Here I looked for the strain along [111] under uniaxial stress that gives Li3Bi (Fm-3m) a volume per atom of 17.39 Å³, allowing a deviation of 0.02 Å³. All runs used PBE+D3(BJ) in SIESTA. Since the calculations can only be done at -2.25, -1.5, -0.75 and 0 %, the question really comes down to which of these settings gets closest.

A first run at 0 % gives 17.65 Å³. The current result is too high, and stretching a crystal usually gives it more volume. Putting those two together, the next setting to try was −1.5 %. It gave 17.39 Å³. That is close enough to 17.39 Å³, so no further runs were needed.